**Crystals of four elements screened by transverse speed of sound**

The question was which of 15 crystals of four elements had a transverse speed of sound of 1.976 km/s, within 0.050 km/s. It was answered by Stillinger-Weber calculations in LAMMPS, one candidate after another.

Each candidate's mean atomic mass was known beforehand, as listed here.

| candidate | structure | mean atomic mass (u) |
|---|---|---|
| Zn2CdSe2S | Cm | 72 |
| ZnCd5Se4S2 | P3m1 | 84 |
| Zn3CdSeS3 | Cm | 60 |
| Cd2HgSeS2 | I-4m2 | 95 |
| Cd2Hg6SeS7 | Cm | 108 |
| Zn2CdTe2S | Cm | 88 |
| CdHgTeSe | P3m1 | 130 |
| Zn6Te2SeS3 | Pmm2 | 69 |
| Zn4CdSe3S2 | R3m | 67 |
| Cd4TeSeS2 | Cm | 90 |
| Hg6TeSe4S | P3m1 | 140 |
| Zn3CdTeS3 | P3m1 | 67 |
| Cd2Hg2Te3S | Pm | 130 |
| Zn3Hg2SeS4 | R3m | 80 |
| ZnCd2Hg3Te6 | P3m1 | 138 |

Earlier results for crystals of four elements showed that those with a higher mean atomic mass mostly had a lower transverse speed of sound. This guided the choice of candidates.

First, ZnCd5Se4S2 was calculated, giving 2.494 km/s. This was too high, so a crystal with a higher mean atomic mass came next: Cd2Hg6SeS7, with a mean atomic mass of 108 u. It gave 1.956 km/s. The search ended here, since this crystal was the one being looked for.